The task is to find, among 13 crystals of space group I-42d, one with an elastic constant C13 of 46.4 GPa, give or take 1.0 GPa. Candidates are calculated one by one with PET-OMAD-S in UPET 0.3.1. Earlier calculations already give the mean nearest-neighbour distance of each candidate, as the table below shows.

| candidate | mean nearest-neighbour distance (Å) |
|---|---|
| InCuSe2 | 2.45 |
| BeSnAs2 | 2.35 |
| ZnSnSb2 | 2.67 |
| NaInS2 | 2.54 |
| MgSiAs2 | 2.42 |
| AlCuS2 | 2.27 |
| ZnSiSb2 | 2.60 |
| CsInS2 | 2.71 |
| NaAlS2 | 2.39 |
| SiGe2Pb | 2.49 |
| LiBS2 | 2.05 |
| NaGaS2 | 2.40 |
| ZnBeS2 | 2.16 |

Previous results for crystals of space group I-42d suggest a useful rule: where the mean nearest-neighbour distance is larger, the elastic constant C13 is mostly lower. The search makes use of this. We start with ZnBeS2, which gives 62.4 GPa. To bring the value down, the next choice has a larger mean nearest-neighbour distance: BeSnAs2, at 2.35 Å, giving 46.6 GPa. With that result, the search has found its crystal, after two runs.